The target is a minimum direct gap of 4.718 eV for RbGeCl3 (P2_1/m), with a tolerance of 0.010 eV. The setting varied is the thickness of a film with (100) faces. Each run uses HSE06@PBE in GPAW 26.7.0. Before these calculations, all structures had been relaxed with PBEsol. Runs were possible only at the settings 5.5, 10.9, 16.4 and 21.9 Å.

At 5.5 Å, the calculation yields 4.912 eV.
Since the first setting lies at one end of the range, a result that is too high leaves only one side open. The search moves to 16.4 Å. This run gives 4.715 eV.
This value meets the target of 4.718 eV within the tolerance. The search is complete.